To find where the mean nearest-neighbour distance of NbAl2Ni (I-4m2) comes to 2.6508 Å, within 0.0060 Å, we vary the biaxial strain in the (001) plane and calculate each setting with PBE in CP2K. Each candidate setting must come from this list: -1.5, 0, +1.5 and +3 %.

Starting at +1.5 %, we get 2.7330 Å. So far the result is too high, and physics points the way: stretching a crystal usually moves its atoms apart. The search therefore tries -1.5 % and obtains 2.6523 Å. This result lies close enough to the target of 2.6508 Å, and the search ends after two runs.